## Pressure as a control on the width of the top valence band of AlN (wurtzite)

For AlN (wurtzite), the question is which pressure yields a width of the top valence band of 2.67 eV within 0.01 eV. Calculations with r2SCAN, carried out in the unnamed code, provide the answer. Calculations are available only at the following settings: -2, -1, 0, 0.9, 2.1, 4.5, 9, 15, 22.5 and 30 GPa.

The first run, at 0 GPa, gives 2.41 eV. That falls short of the target. To learn which way the value moves, a second run is made at 2.1 GPa, yielding 2.43 eV. A linear estimate from the last two results places the target near 27.30 GPa. We therefore run at 30 GPa, the closest available setting, and obtain 2.67 eV. With the result now inside the tolerance, the search ends. It required three runs in all.